Goal: find, among 9 crystals that contain fluorine, a crystal whose band gap is 3.7 eV give or take 0.2 eV. Method: PBEsol, code: FLEUR, one crystal per run. The atomic positions and cell shapes used here were obtained earlier with r2SCAN. The candidates and their known mean atomic mass are listed in the table below.

```
candidate         structure  mean atomic mass (u)
KCdF3      cubic perovskite                  41.7
HgF2               fluorite                  79.5
CaSiF6                Fm-3m                  22.8
K3Mg2CdF9             P-3m1                  30.0
NaF               rock salt                  21.0
CaF2               fluorite                  26.0
CaPbF4               P4/mmm                  53.9
La2HSe2F              P-6m2                  76.0
CaHgF4               P4/nmm                  52.8
```

For crystals that contain fluorine, earlier results show a band gap that is mostly smaller where the mean atomic mass is higher. We let this guide which candidate to try.

1. Our first calculation is for CaHgF4: 2.0 eV.
2. Too low. The next candidate is KCdF3, with a lower mean atomic mass of 41.7 u, and it gives 3.0 eV.
3. The linear estimate says a mean atomic mass of about 33.9 u. We pick K3Mg2CdF9, whose mean atomic mass of 30.0 u is the closest available, and obtain 5.4 eV.

End of search, three runs in total. To reach 3.7 eV, the crystal would need a mean atomic mass between 30.0 u and 41.7 u, as both the results and the search rule indicate. None of the remaining untried candidates lies there. The closest value we obtained was 3.0 eV, for KCdF3.